# Matching a target volume per atom within a set of crystals that contain titanium

The search covers 11 crystals that contain titanium. Target: a volume per atom of 19.8 Å³, within 0.4 Å³. Each run is one SevenNet-l3i5 calculation in SevenNet 0.13.0 for one candidate.

The mean atomic mass is already known for each candidate. The table lists it.

| candidate | structure | mean atomic mass (u) |
|---|---|---|
| Ba3Ti2NbO9 | P-3m1 | 49.6 |
| BaSrHfTiO6 | Pmm2 | 54.7 |
| Ba3TiSn2O9 | P-3m1 | 56.1 |
| HfTiGe2O8 | Cmmm | 41.6 |
| HfTiO4 | P2_1/c | 48.4 |
| Ba2TiPbO6 | Fm-3m | 62.6 |
| HfTi2V2N5 | R3m | 44.6 |
| Zr2Hf2TiS10 | R-3m | 60.5 |
| Zr2TiZn | R-3m | 73.9 |
| TiSiO4 | P2_1/c | 23.3 |
| BaSrTi2O6 | P4/mmm | 41.7 |

In crystals that contain titanium, mean atomic mass and volume per atom mostly rise together: a higher mean atomic mass goes with a larger volume per atom. Earlier results show this, and we use it here.

For HfTi2V2N5, the first candidate, the volume per atom is 9.7 Å³. Too low. We move to a higher mean atomic mass and pick Zr2TiZn, whose mean atomic mass is 73.9 u. This gives 19.8 Å³. Done. Zr2TiZn has 19.8 Å³, close enough to 19.8 Å³. In total: two runs.